# Finding a crystal among crystals that contain ruthenium that has the wanted density of states near the Fermi level

To find a density of states near the Fermi level of 0.820 states/eV per atom within 0.020 states/eV per atom among 8 crystals that contain ruthenium, we calculated the candidates one at a time with revPBE in Quantum ESPRESSO 7.5. These calculations start from structures that were relaxed with PBEsol beforehand.

The mean atomic mass is already known for every candidate and is listed below.

| candidate | structure | mean atomic mass (u) |
|---|---|---|
| Al2CoRu | P4/mmm | 53.49 |
| Al2NiRu | P4/mmm | 53.43 |
| BaSrRu2O6 | P4/mmm | 52.31 |
| CsGaRu2O6 | P4/mmm | 50.08 |
| Al4NiPtRu2 | P4/mmm | 70.48 |
| YAl2Ru3 | P6/mmm | 74.35 |
| CoRu5Si2Ge | Amm2 | 77.01 |
| Sr2TiRuO6 | P4/mmm | 42.02 |

In earlier results for crystals that contain ruthenium, the ones with a higher mean atomic mass have mostly had a higher density of states near the Fermi level too. We use this to pick the next candidate.

We start with Al2CoRu, which gives 0.542 states/eV per atom. Since that is too low, we pick Al4NiPtRu2, whose mean atomic mass is higher at 70.48 u. Its result is 0.274 states/eV per atom. The rule of thumb fails for Al4NiPtRu2, whose result is further from the target. So the mean atomic mass alone isn't enough, and the search continues. Since that is too low, we pick CoRu5Si2Ge, whose mean atomic mass is higher at 77.01 u. Its result is 0.815 states/eV per atom. This is the crystal the search was after, found after three runs.